VASP 6.6.1 calculations with PBE+D3(BJ) guide the search. The target is a volume per atom of 32.416 Å³ for BiSbTe3 (R3m), within 0.400 Å³. We vary the share of Te replaced by S. Our data set gives results at 0, 33.3, 50, 83.3 and 100 % only.

At 83.3 % the calculation gives 25.999 Å³. The result lies too low. A single run cannot show the trend. We test 50 % and get 28.649 Å³. Fit a straight line to the last two points. It predicts the target at about 3 %. At 0 %, the nearest setting, we obtain 32.538 Å³. The search ends here. 0 % gives 32.538 Å³, which meets the target of 32.416 Å³.

The table lists every run above in the order it was made.

| share replaced (%) | volume per atom (Å³) |
|---|---|
| 83.3 | 25.999 |
| 50 | 28.649 |
| 0 | 32.538 |